Which of the crystals of space group Fm-3m has the wanted density

The aim is to find, among 15 crystals of space group Fm-3m, one with a density of 5.68 g/cm³, within 0.20 g/cm³. Candidates are calculated one at a time with r2SCAN in GPAW.

For every candidate, the mean atomic mass is known in advance:

\begin{tabular}{lr}
\hline
candidate & mean atomic mass (u) \\
\hline
Cs3BiBr6 & 108.71 \\
Ba2CoWO6 & 61.34 \\
K2GeF6 & 29.42 \\
Rb3ScCl6 & 51.41 \\
K2SnBr6 & 75.15 \\
Na2ScCuF6 & 26.85 \\
K2SnF6 & 34.54 \\
K2SnCl6 & 45.51 \\
Ag2PtCl6 & 69.28 \\
NaTl2RhF6 & 64.86 \\
Ba2CaMoO6 & 50.67 \\
Cs3SbBr6 & 99.99 \\
Rb2AgBiCl6 & 70.05 \\
K2NaYF6 & 30.41 \\
CdAu3 & 175.83 \\
\hline
\end{tabular}

Guiding the choice here is a trend from earlier results for crystals of space group Fm-3m, in which a higher mean atomic mass mostly comes with a higher density. The search begins with CdAu3, which gives 15.94 g/cm³. NaTl2RhF6 follows, as its mean atomic mass of 64.86 u is lower and the last result was too high. The result is 6.98 g/cm³. A straight line through the last two results puts the target at a mean atomic mass of about 48.76 u. Of those left, Ba2CaMoO6 comes nearest (50.67 u), and it gives 5.67 g/cm³. Here the result falls within the tolerance, identifying this crystal as the one looked for.